Identification of a crystal with a target density among crystals of space group Pm that contain oxygen

Which of the 13 crystals of space group Pm that contain oxygen has a density of 5.65 g/cm³? A result within 0.20 g/cm³ is accepted, and the density is obtained for each candidate separately from r2SCAN+rVV10 calculations in the unnamed code.

The search is guided by the mean atomic mass, which is known for each candidate and given in the table below.

```
candidate    mean atomic mass (u)
SrPb3O4                      96.7
Pt2SeSO2                     88.9
Ge4TeSeO2                    66.1
HfGeSn2O8                    51.4
Ge4TeSeSO                    68.1
CrWO6                        41.5
HfWO5                        63.2
TiV4RuW2O20                  37.2
CrMo3O12                     33.2
CrTeO6                       34.4
HfMoO5                       50.6
Pb4SO3                      113.6
CrMoSO5                      32.5
```

For crystals of space group Pm that contain oxygen, earlier results indicate that the density is mostly higher where the mean atomic mass is higher. This trend is used in choosing the next candidate.

The first candidate chosen is Pt2SeSO2. Its density is calculated as 10.09 g/cm³. The value lies above the target. A candidate with a lower mean atomic mass is therefore needed, and CrMoSO5, with 32.5 u, is calculated, giving 3.23 g/cm³. A straight-line estimate gives a mean atomic mass of approximately 52.4 u for the target. Of the candidates left, HfGeSn2O8 lies nearest, at 51.4 u, and a value of 6.63 g/cm³ is found. The linear estimate from the last two results is a mean atomic mass of about 46.0 u. Since CrWO6, at 41.5 u, is the closest candidate remaining, it is calculated next, giving 4.81 g/cm³. Drawing a straight line through the two most recent results places the target near a mean atomic mass of 46.1 u. The candidate closest to this is HfMoO5 (50.6 u), which yields 6.33 g/cm³. On the basis of the results obtained and the rule used to guide the search, the required crystal is expected to have a mean atomic mass between 41.5 u and 50.6 u. None of the candidates not yet calculated falls within this interval. The closest value found is that of HfMoO5, 6.33 g/cm³, and the search is therefore ended after five runs.